Let's find the share of Ti replaced by Hf at which the density of TiH2 (I4/mmm) hits 9.8 g/cm³, within 0.4 g/cm³. We use VASP 6.6.1 with PBEsol for each run. The settings we can run are 0, 25, 50, 75 and 100 %, and those are the only ones available to us.

First we try 25 %. The result is 6.2 g/cm³. The value is below the target, and one point doesn't show us the direction. A second run at 75 % gives 10.1 g/cm³. That is within the tolerance of the target, so the search ends here. Between the runs, we can interpolate: exactly 9.8 g/cm³ would come at about 71.2 %.